Our target is a lattice parameter a of 4.1304 Å for In2TeSe (single layer), with a tolerance of 0.0040 Å. The setting we vary is the share of Se replaced by S, and each run uses r2SCAN in GPAW 26.7.0. Only the settings 0, 33.3, 66.7 and 100 % can be used for runs.

The search begins with a run at 33.3 %, which gives 4.1547 Å. The value is too high. With only one run we cannot tell the direction, so we try 66.7 % next and get 4.1304 Å. The result is within the tolerance, which ends the search.